We want the density of states near the Fermi level of TaNbCo6 (P4/mmm) to be 1.031 states/eV per atom, within 0.006 states/eV per atom. The question is which strain along [001] under uniaxial stress gives this. Calculations with PBEsol in GPAW answer it. The runs can be done at 0, +1.5, +3 and +4.5 %. No other settings are possible.

At 0 %, the first calculation gives 0.965 states/eV per atom. Since the first run sits at the end of the range and gives a value that is too low, only one direction is open. We try +3 %. This gives 1.033 states/eV per atom. This meets the target of 1.031 states/eV per atom within the tolerance. The search took two runs.